### A crystal with a chosen density from among crystals that contain tungsten

This section follows a search among 13 crystals that contain tungsten for a density of 7.068 g/cm³, within 0.400 g/cm³, in which the candidates are calculated one at a time with PET-MAD-S 1.6 in UPET. For guidance we have the mean atomic mass of each candidate, which is known in advance and given in the following table.

| candidate | mean atomic mass (u) |
|---|---|
| Ta3WC2 (P3m1) | 125 |
| W2C (Pbcn) | 127 |
| Al2W4CN (P-3m1) | 102 |
| Ti2W3CN4 (P3m1) | 72 |
| ZrWSi4 (F222) | 65 |
| Cd2WGeO6 (R3) | 58 |
| W3Mo2 (C2/m) | 149 |
| AlHgW2O8 (C2/c) | 60 |
| ZrHfW2Mo2 (Imm2) | 138 |
| TaW2 (I4/mmm) | 183 |
| Ta2VW3C6 (Cm) | 86 |
| Nb3WO8 (Cmmm) | 49 |
| WB (Cmcm) | 97 |

For crystals that contain tungsten, earlier results suggest a simple guide: a higher mean atomic mass usually comes with a higher density. The choice of candidates follows this rule.

The first candidate is Al2W4CN, whose density comes out as 13.207 g/cm³. The value is above the target, and the next candidate is therefore Nb3WO8, whose mean atomic mass of 49 u is lower. Its result is 7.048 g/cm³. This is the crystal that was sought, and the search ends here.